# Searching single layers for a chosen ionisation energy

We want to find, among 10 single layers, a crystal whose ionisation energy is 9.1 eV, allowing 0.1 eV. The ionisation energy is calculated for one candidate after another with r2SCAN in VASP. The following table lists the band gap for each candidate, taken from earlier calculations.

| candidate | band gap (eV) |
|---|---|
| ZrHfO4 | 5.03 |
| MoO3 | 2.03 |
| AlBAs2 | 1.82 |
| HfPt2SnS8 | 1.28 |
| Zr3Te2Se3S | 0.32 |
| CdF2 | 4.57 |
| Tl2S | 1.69 |
| GeSn2S6 | 1.65 |
| Cd3SiPb2Cl18 | 1.83 |
| InSiTeS2 | 1.82 |

Earlier results for single layers show that those with a larger band gap mostly have a higher ionisation energy, and this guides the choice.

Our first choice is HfPt2SnS8. The result is 6.6 eV. That is too low, so we turn to a crystal with a larger band gap: CdF2, whose band gap is 4.57 eV. It gives 9.1 eV. With this crystal the target of 9.1 eV is met, and the search ends after two runs.